Among 13 crystals of space group Pm, is there one whose mean nearest-neighbour distance comes to 2.4574 Å, within 0.0300 Å? The mean nearest-neighbour distance of each candidate is worked out in turn, using PET-OMat-S+D3(BJ) in UPET.

Each candidate comes with a known mean atomic mass, listed here:

| candidate | mean atomic mass (u) |
|---|---|
| SiGe2SnO8 | 35 |
| Be4IBr6Cl | 56 |
| Sb3As5Se12 | 84 |
| In4Sb2AsP | 101 |
| Al2In2SbAsP2 | 68 |
| HfMoO5 | 51 |
| In8Se5S3 | 88 |
| Al4Ga3InAs2P6 | 48 |
| ScAl4Ga2InP8 | 41 |
| Sr2Al3InS8 | 45 |
| Sb2As2Te5Se | 111 |
| Ga8Se5S3 | 66 |
| Al8Se5S3 | 44 |

The choice is guided by what earlier results show for crystals of space group Pm: those with a higher mean atomic mass mostly also have a larger mean nearest-neighbour distance.

For In4Sb2AsP, the first crystal calculated, the mean nearest-neighbour distance is 2.6559 Å.

To bring the value down, the next choice has a lower mean atomic mass: Sb3As5Se12, at 84 u, giving 2.5388 Å.

A linear estimate from the two latest results places the target at about 72 u in mean atomic mass. Al2In2SbAsP2, at 68 u, is the closest remaining candidate, giving 2.4756 Å.

This is the crystal being sought, so the search ends here.